Crystal selection by minimum direct gap among crystals that contain potassium

Using GPAW 26.7.0 and GLLB-SC, the minimum direct gap is calculated for candidates from a set of 10 crystals that contain potassium, one at a time, until a value within 0.2 eV of 14.2 eV is found. Atomic positions and cell parameters were taken from a preceding LDA relaxation.

The following table gives the mean atomic mass of every candidate, which is available in advance.

| candidate | structure | mean atomic mass (u) |
|---|---|---|
| K2S | P6_3/mmc | 36.75 |
| K2Te | P6_3/mmc | 68.60 |
| K4CdP2 | R-3m | 47.25 |
| K3ClO | Pm-3m | 33.75 |
| K2TeCl6 | Fm-3m | 46.50 |
| K2ICl | R-3m | 60.14 |
| K2PtSeS | Pmmm | 76.86 |
| K2SiF6 | Fm-3m | 24.47 |
| KMgSb | P4/nmm | 61.72 |
| K2Se | P6_3/mmc | 52.39 |

For crystals that contain potassium, earlier results indicate that mean atomic mass and minimum direct gap mostly move in opposite directions: a higher mean atomic mass goes with a smaller minimum direct gap. This relation is used to select candidates.

The first candidate is K4CdP2. Its minimum direct gap is 3.2 eV. To raise the result, K2SiF6 is chosen, whose mean atomic mass is lower (24.47 u). Its value is 14.1 eV. The search is complete: the crystal sought has been identified after two runs.